The aim was a lattice parameter b of 6.9710 Å for GaIn3AsP3 (Cm), with a tolerance of 0.0100 Å, reached by varying the share of In replaced by Al. All runs were done in the unnamed code at the r2SCAN level. Runs were available for 0, 33.3, 50, 83.3 and 100 %, and only for these.

The first run, at 83.3 %, gave 6.8141 Å. The value was below the target. With one run only the direction was unknown, so 100 % was tried next, giving 6.7503 Å. Taking a straight line through the previous two runs, the target lay at about 42 %. 50 % was the nearest setting available and gave 6.9385 Å. Since the last step had not gone far enough, the search continued to 33.3 %. The result was 7.0100 Å. The closest result was 6.9385 Å, obtained with 50 %. No setting fell within the tolerance: the neighbouring settings 33.3 % and 50 % gave results on either side of 6.9710 Å, and a straight line between them reached it at about 42 %.